# Finding a target estimated Vickers hardness among crystals of three elements

Here we search 11 crystals of three elements for an estimated Vickers hardness of 11 GPa, allowing 1 GPa. The calculations use PBE in Quantum ESPRESSO 7.5 and treat one candidate at a time.

From earlier calculations, the bulk modulus of each candidate is already known. The values are listed below.

| candidate | structure | bulk modulus (GPa) |
|---|---|---|
| In3SbP2 | I-4m2 | 50 |
| Al3InN4 | P-43m | 173 |
| AlGa2Sb3 | I-4m2 | 47 |
| GaIn3P4 | P-43m | 64 |
| B2PN | P3m1 | 214 |
| Ga3InP4 | P-43m | 71 |
| GaAlAs2 | P3m1 | 64 |
| B4PN3 | P-43m | 276 |
| Al3As2N | I-4m2 | 90 |
| Al2SbAs | P-4m2 | 57 |
| AlIn3N4 | P3m1 | 135 |

Among crystals of three elements, a higher bulk modulus has mostly gone together with a higher estimated Vickers hardness in earlier results. This helps us decide which candidate to try next. The first candidate is B2PN, and its estimated Vickers hardness comes out as 28 GPa. That lies above the target, so we look for a lower bulk modulus. The choice is Al3As2N, whose bulk modulus is 90 GPa, and the result is 7 GPa. The last two results give a linear estimate. The target should lie at a bulk modulus of about 114 GPa. Among those left, AlIn3N4 is closest at 135 GPa. It yields 9 GPa. A linear estimate gives a bulk modulus of about 180 GPa. Among the remaining candidates, Al3InN4 comes closest at 173 GPa. It gives 15 GPa. So the search ends without a match. Taking the results so far together with the rule that guided the search, the crystal we want should have a bulk modulus between 135 GPa and 173 GPa, yet none of the candidates we have not tried falls in that range. The closest we came was AlIn3N4, at 9 GPa.